Which of 10 crystals of four elements has a band gap of 3.263 eV, within 0.100 eV, is determined by calculating the band gap for one candidate at a time with HSE06 in VASP. The crystal structures had been relaxed beforehand with PBEsol.

Values of mean atomic mass, already known, are tabulated for the candidates below.

```
candidate               mean atomic mass (u)
YSc2InN4 (Pmm2)                         43.7
Zr2HfTiS8 (C222)                        55.4
SiGeSn2O8 (Immm)                        38.8
Ge2Bi2Te4Se (Cm)                       128.1
HfSnPb2O6 (P4/mmm)                      80.8
Cs2TiAg2Se4 (P4_2/mcm)                  93.9
RbAu3PI (P3m1)                         139.0
MgZnCdO3 (P-3m1)                        41.7
AlSb3As3P (Pm)                          81.0
ZnPb5SeS5 (P2)                         111.7
```

A trend is known from earlier results for crystals of four elements: a higher mean atomic mass mostly goes with a smaller band gap. It is applied here to guide the choice.

The search starts with AlSb3As3P, which gives 0.000 eV.

As the last value lies below the target, MgZnCdO3, with a lower mean atomic mass of 41.7 u, follows. It yields 2.587 eV.

A lower mean atomic mass is sought because the last value is too low. The candidate SiGeSn2O8 (38.8 u) is taken and gives 3.290 eV.

The crystal sought is thereby found, and no further candidates are examined.